Screening films that contain aluminium for a target band gap

Among 12 films that contain aluminium, a crystal with a band gap of 2.34 eV, within 0.09 eV, is sought. Each candidate is calculated in turn with r2SCAN using the unnamed plane-wave code. The table lists the mean nearest-neighbour distance of the candidates, as obtained in earlier calculations.

| candidate | crystal structure | film | mean nearest-neighbour distance (Å) |
|---|---|---|---|
| Al2GaIn2As5(11-20) | R3m | 4.1 Å | 2.4516 |
| Al6CuIrMo(100) | I4mm | 8.0 Å | 2.4868 |
| ZnAlInO4(11-20) | R3m | 6.6 Å | 1.8961 |
| ZnAl4As4Se(11-20) | R3m | 4.0 Å | 2.3721 |
| NbAl5(10-10) | P6_322 | 4.3 Å | 2.6783 |
| AlInBAs3(100) | Imm2 | 5.7 Å | 2.3104 |
| Al4GaSb5(100) | Imm2 | 8.7 Å | 2.6513 |
| AlAu2(001) | I4/mmm | 13.1 Å | 2.7252 |
| Al2In2P3N(11-20) | P3m1 | 7.7 Å | 2.2491 |
| Al2Ga3SbP4(11-20) | R3m | 5.9 Å | 2.3686 |
| ScAlN2(010) | Pna2_1 | 3.4 Å | 1.8421 |
| Mg2AlAgS4(100) | I-42m | 5.7 Å | 2.2739 |

Among films that contain aluminium, those with a larger mean nearest-neighbour distance have mostly had a smaller band gap in earlier results, and the search uses this as a guide.

1. Candidate 1 is Al2Ga3SbP4(11-20), and the result is 0.44 eV.
2. Since the value falls short of the target, a crystal with a smaller mean nearest-neighbour distance is chosen next. This is ZnAlInO4(11-20), at 1.8961 Å, which gives 2.37 eV.

The search ends here, since this crystal meets the target within the tolerance.